A search among crystals of two elements for a given Young's modulus

The search covers 11 crystals of two elements, with a target Young's modulus of 83.2 GPa and a tolerance of 8.0 GPa. The Young's modulus of one candidate at a time is calculated with rev-vdW-DF2 in CP2K 2026.2.

Previously calculated values of volume per atom are as follows.

\begin{tabular}{lrr}
\hline
candidate & structure & volume per atom (Å³) \\
\hline
PtPb & NiAs type & 23.55 \\
CdO & rock salt & 13.49 \\
TaB2 & P6/mmm & 9.11 \\
InSe & C2/m & 27.26 \\
TaAs & I4\_1md & 17.58 \\
PbS & NiAs type & 27.95 \\
Se3S & Im-3m & 21.52 \\
CdI2 & R-3m & 37.28 \\
BaTe & rock salt & 43.56 \\
Rb2Te & antifluorite & 51.59 \\
SiGe & zinc blende & 22.00 \\
\hline
\end{tabular}

As a guide, earlier data on crystals of two elements show that the Young's modulus is mostly lower for those whose volume per atom is larger. The search starts with Rb2Te, which gives 15.0 GPa. Since the value falls short of the target, a crystal with a smaller volume per atom is chosen next. This is BaTe, at 43.56 Å³, which gives 44.5 GPa. Linear estimation from the last two results places the target near a volume per atom of 33.03 Å³. The closest remaining candidate is CdI2, at 37.28 Å³, which gives 22.2 GPa. Contrary to expectation, CdI2 gave a result further from the target, so the volume per atom is not the sole determinant. The search proceeds. With the result too low, the search turns to a smaller volume per atom. PbS, with 27.95 Å³, gives 64.2 GPa. A linear estimate based on the last two results points to a volume per atom of about 23.73 Å³, and PtPb, the nearest remaining candidate at 23.55 Å³, yields 85.3 GPa. This crystal therefore meets the criterion, and the search stops after five runs.